Search over strain along [100] under uniaxial stress for a target density of CoSb2 (P2_1/c)

It is to be determined at which strain along [100] under uniaxial stress the density of CoSb2 (P2_1/c) is 8.646 g/cm³, with a tolerance of 0.009 g/cm³. PBEsol calculations in VASP are used for this. Runs are possible at -2.4, -1.2, 0, +1.2 and +2.4 % and at no other settings.

A first run was made at +2.4 %, giving 8.471 g/cm³. Because stretching a crystal usually lowers its density, a value that is too low indicates on which side the next setting should lie. The run is therefore made with +1.2 %. It gives 8.520 g/cm³. According to a straight line through the last two points, the target lies at about -1.9 %. A run at the nearest setting, -2.4 %, yielded 8.649 g/cm³. The value is accepted, since it falls within the tolerance of the target. The search ends after three runs.